The question here is which share of Al replaced by B gives AlN (wurtzite) a transverse speed of sound of 10.637 km/s, within 0.200 km/s. It is answered by a series of PBEsol calculations in Quantum ESPRESSO. Calculations are available only at the settings 0, 50, 75 and 100 %.

At 0 %, the first calculation yields 6.060 km/s. The result of the first run, made at an end of the range, is too low. Only settings on one side are left, and 50 % comes next, giving 6.998 km/s.

A further step in the same direction is needed, as the target was not yet reached. At 75 %, the result is 8.033 km/s. The last step went in the right direction but not far enough, so the next run is made further on, at 100 %. It gives 10.539 km/s. The result falls within the tolerance, which ends the search after four runs.